# AlBN2 (P3m1): biaxial strain in the (0001) plane required for a given band gap

Problem: at which biaxial strain in the (0001) plane does the band gap of AlBN2 (P3m1) reach 3.995 eV, within 0.040 eV? Calculations with r2SCAN in the unnamed plane-wave code answer this. The calculations are restricted to the settings -3, -1.5, 0, +1.5 and +3 %.

The search begins at 0 %, where the value is 4.248 eV. Too high, direction unknown. Second run at +3 %: 4.455 eV. A straight line through the last two runs reaches the target at about -3.7 %. The nearest available setting is -3 %, which gives 3.632 eV. The target lies between the results at -3 % and 0 %, so the next run is at -1.5 %, between the two. It gives 4.005 eV. This meets the target 3.995 eV within the tolerance. The search ends, having taken four runs.